### Finding the biaxial strain in the (0001) plane at which AlGa3O6 (R3) has a given minimum direct gap

The task is to find the biaxial strain in the (0001) plane at which AlGa3O6 (R3) has a minimum direct gap of 3.375 eV. A deviation of 0.040 eV is allowed. Each run is a calculation with PBE, done in VASP. The runs can be done at -1.5, 0, +1.5 and +3 %. No other settings are possible.

Start with 0 %. The calculation returns 3.165 eV.
This is too low. One run does not show which way to go. So a second run is made at +3 %. It gives 2.518 eV.
A straight line through the last two runs reaches the target at about -1.0 %. The nearest setting available is -1.5 %. It gives 3.348 eV.
At -1.5 % we get 3.348 eV. This is close enough to 3.375 eV. In total we made three runs.